This search looks for the pressure that brings the mean nearest-neighbour distance of HfCo2Si2 (I4/mmm) to 2.3220 Å within 0.0010 Å. All runs use PBEsol in VASP. We can run the calculations at 0, 2, 4 and 6 GPa, and at no other settings.

The first run, at 4 GPa, gives 2.3281 Å.

Our value at this stage is too high, and pressure usually brings the atoms closer together. The next setting is therefore 6 GPa, with a result of 2.3217 Å. With this result inside the tolerance, no further runs are needed.